# Searching crystals that contain magnesium for a wanted minimum direct gap

We look for a minimum direct gap of 2.50 eV, within 0.10 eV, among 12 crystals that contain magnesium, calculating one candidate at a time with rSCAN in GPAW. Before these calculations, the structures had been relaxed with a different method, r2SCAN. For guidance we use the mean atomic mass, which is known for all candidates:

```
candidate	mean atomic mass (u)
MgIn4CdSe8 (F-43m)	87.70
Mg3Zn3Se5S (Cm)	58.00
Mg3Sb2 (Pn-3m)	63.29
Mg2Cd2Te2SeS (Pmm2)	79.96
Mg2ZnCdS4 (Cm)	44.33
CsMgSb (P4/nmm)	92.99
RbMgSb (P4/nmm)	77.18
Mg3ZnO4 (P-6m2)	25.29
Mg3WO6 (R-3)	35.27
Mg2TeSe (I-42d)	63.80
Mg2GaCuSe4 (I-42m)	62.22
MgIn4CdTe8 (F-43m)	115.49
```

Earlier results show a rule for crystals that contain magnesium: if the mean atomic mass is higher, the minimum direct gap is mostly smaller. The choice follows this rule. We start with Mg2Cd2Te2SeS. Its minimum direct gap comes out as 1.57 eV. The result is below the target, so we move to a lower mean atomic mass. The crystal Mg3Zn3Se5S, at 58.00 u, gives 2.27 eV. The last two results give a linear estimate of about 50.78 u for the mean atomic mass. Of the remaining crystals, Mg2ZnCdS4, at 44.33 u, is nearest, and it gives 2.61 eV. Here the search finds nothing. Going by the results and by the rule that guided the search, the mean atomic mass of the wanted crystal should lie between 44.33 u and 58.00 u. No untried candidate has a mean atomic mass in that range. Of all results, the one for Mg2ZnCdS4 came closest, at 2.61 eV.